Runs with PBE in Quantum ESPRESSO are made on 13 crystals that contain zinc, one candidate at a time, to find one with a minimum optical phonon frequency of 37.1 cm⁻¹ to within 4.0 cm⁻¹.

For guidance, the known mean atomic mass of each candidate:

```
candidate   structure  mean atomic mass (u)
Zn3Te2Se         Imm2                 88.39
ZnCd3S4         P-43m                 66.36
MgZnSe2          P3m1                 61.91
MgZnNF          P-6m2                 30.67
Mg3ZnO4         Pm-3m                 25.29
Zn2SeS           P3m1                 60.45
ZnCdTe2         P-4m2                108.25
ZnAg3            Cmmm                 97.25
ZnCd2TeSe2       P3m1                 95.96
ZnSiAs2         I-42d                 60.83
Mg2ZnCdSe4         Pm                 67.79
MgZn2CdSe4      P-42m                 72.92
Na2ZnGeO4        C2/m                 31.00
```

Previous results suggest that, for crystals that contain zinc, the minimum optical phonon frequency is mostly lower where the mean atomic mass is higher. Candidates are picked with this in mind. The calculation for Mg2ZnCdSe4, the first candidate, gives 41.5 cm⁻¹. Above target, hence a candidate with a higher mean atomic mass: MgZn2CdSe4, with 72.92 u, giving 52.6 cm⁻¹. With MgZn2CdSe4 the value moved away from the target rather than towards it, which shows that mean atomic mass is not the whole story. The search continues. Since that is too high, Zn3Te2Se is run next for its higher mean atomic mass (88.39 u). It gives 53.7 cm⁻¹. The result for Zn3Te2Se moved away from the target, against the rule of thumb, so mean atomic mass is not all that counts. The search goes on. Since that is too high, ZnAg3 is run next for its higher mean atomic mass (97.25 u). It gives 35.8 cm⁻¹. This is the crystal we were looking for, so the search stops here.